The question is at which strain along [100] under uniaxial stress the band gap of FeAs2 (Pnnm) reaches 0.203 eV, to within 0.007 eV. We answer it by calculation with LDA in GPAW. The crystal structures were relaxed beforehand with PBEsol. It is worth stating the constraint explicitly: the only settings available for runs are -3, -1.5, 0, +1.5 and +3 %.

The first run, at -1.5 %, gives 0.245 eV. The result lies above the target, and one run alone does not tell us the direction. At -3 % we get 0.254 eV. The step led away from the target, so we switch to 0 % on the other side, which gives 0.226 eV.

A linear estimate from the last two runs puts the target at roughly +2.5 %. The nearest setting is +3 %, which gives 0.159 eV. Treating the last two runs as lying on a straight line, the target falls at about +1.0 %. At +1.5 %, the nearest available setting, we find 0.190 eV. So the search stops short. The results for 0 % and +1.5 %, which are adjacent settings, bracket the target of 0.203 eV, but neither is close enough. Of the two, +1.5 % comes nearer, at 0.190 eV. Drawing a straight line between them, the target would be reached at about +1.0 %.